For Li2MnFeO4 (P2), the biaxial strain in the (001) plane is sought at which the mean nearest-neighbour distance equals 1.985 Å to within 0.001 Å. The calculations employ PBE and were run in Quantum ESPRESSO 7.5. Runs are possible at -1.5, -1, -0.5 and 0 % and at no other settings.

The initial run was made at 0 % and produced 1.999 Å. The value obtained so far is too high. Since stretching a crystal usually moves its atoms apart, the next run was made at -0.5 %, which gives 1.992 Å. A linear estimate from the last two results places the target at about -1.00 %. The run was made at -1 %, the closest setting available, and yielded 1.985 Å. This lies within the tolerance of the target, and the search is concluded after three runs.